The search runs over 17 crystals that contain aluminium. The target band gap is 7.703 eV, within 0.200 eV. One candidate at a time gets an r2SCAN+D4 calculation in the unnamed plane-wave code. Here is the formation energy of each candidate. We know these from earlier calculations.

```json
[
  {"candidate": "Al2In3P5 (I-4m2)", "formation energy (eV/atom)": -0.50},
  {"candidate": "AlAgSiTe4 (I-4)", "formation energy (eV/atom)": -0.28},
  {"candidate": "AlSe (Pnnm)", "formation energy (eV/atom)": -0.75},
  {"candidate": "Ga3AlN4 (C2/m)", "formation energy (eV/atom)": -0.57},
  {"candidate": "AlGa2Cd3Bi3Te3 (Cc)", "formation energy (eV/atom)": -0.25},
  {"candidate": "Al2SeS (P-6m2)", "formation energy (eV/atom)": -0.93},
  {"candidate": "Al2InAsP2 (Cm)", "formation energy (eV/atom)": -0.58},
  {"candidate": "Al4SbAs3 (Cm)", "formation energy (eV/atom)": -0.49},
  {"candidate": "Al2InBi2As (Cm)", "formation energy (eV/atom)": -0.14},
  {"candidate": "LiAlO2 (R-3m)", "formation energy (eV/atom)": -3.01},
  {"candidate": "AlGaO3 (R32)", "formation energy (eV/atom)": -2.74},
  {"candidate": "LiAlS2 (P6_3/mmc)", "formation energy (eV/atom)": -1.28},
  {"candidate": "Al4SbAs2P (R3m)", "formation energy (eV/atom)": -0.50},
  {"candidate": "Al4Se3S (P3m1)", "formation energy (eV/atom)": -0.87},
  {"candidate": "AlAgSiS4 (I-4)", "formation energy (eV/atom)": -0.90},
  {"candidate": "AlGa3As2P2 (P-1)", "formation energy (eV/atom)": -0.33},
  {"candidate": "Al5As2P3 (R3m)", "formation energy (eV/atom)": -0.68}
]
```

Earlier results for crystals that contain aluminium show a trend. Those with a higher formation energy mostly have a smaller band gap. We use this to guide the choice.

1. First up is AlGa2Cd3Bi3Te3, which gives 0.000 eV.
2. The result is too low, so the next formation energy should be lower. LiAlO2 has -3.01 eV/atom. It gives 7.568 eV.

That is close enough to the target. This crystal is the one, and it took two runs to find.